Goal: find the pressure at which ScAl2GaN4 (Cm) has a volume per atom of 11.583 Å³ within 0.030 Å³, using PBE calculations in VASP. At settings other than 0, 2.5, 5, 7.5 and 10 GPa, no runs can be done.

First run: 0 GPa, giving 11.899 Å³. The value so far is too high. Since pressure lowers the volume per atom, the next run moves to 2.5 GPa, which gives 11.728 Å³. A straight line through the last two runs reaches the target at about 4.6 GPa. The nearest available setting, 5 GPa, gives 11.569 Å³. The target of 11.583 Å³ is met within the tolerance, and the search is complete after three runs.